# Searching crystals of three elements for a wanted effective hole mass

Here is the question. Which of these 9 crystals of three elements has an effective hole mass of 1.7 mₑ, within 0.1 mₑ? We calculate the effective hole mass one candidate at a time, with AM05 in VASP 6.6.1.

We start from what earlier calculations give us. That is the minimum direct gap of every candidate, listed below.

\begin{tabular}{lrr}
\hline
candidate & structure & minimum direct gap (eV) \\
\hline
Ge3SnTe4 & Cm & 0.3 \\
HfSiO4 & Cmmm & 1.8 \\
SiSnC2 & P3m1 & 1.8 \\
HfTiO4 & Pmc2\_1 & 3.0 \\
SrMgS2 & P4/mmm & 1.6 \\
NaSnP & P6\_3mc & 1.2 \\
AlGa2As3 & Imm2 & 0.9 \\
Al3SbAs2 & I-4m2 & 1.1 \\
KLi2Sb & Heusler & 1.7 \\
\hline
\end{tabular}

For crystals of three elements, a larger minimum direct gap mostly goes with a larger effective hole mass. That is what earlier results show. So it guides which candidate we pick.

The first candidate is SrMgS2. Its effective hole mass comes out at 0.4 mₑ. The value is below the target. Next comes a crystal with a larger minimum direct gap: HfTiO4, at 3.0 eV. Its result is 2.9 mₑ. That is too high. So we want a crystal whose minimum direct gap is smaller. We take HfSiO4, with a minimum direct gap of 1.8 eV. It gives 1.7 mₑ. This is close enough to 1.7 mₑ. So this crystal is the one we wanted.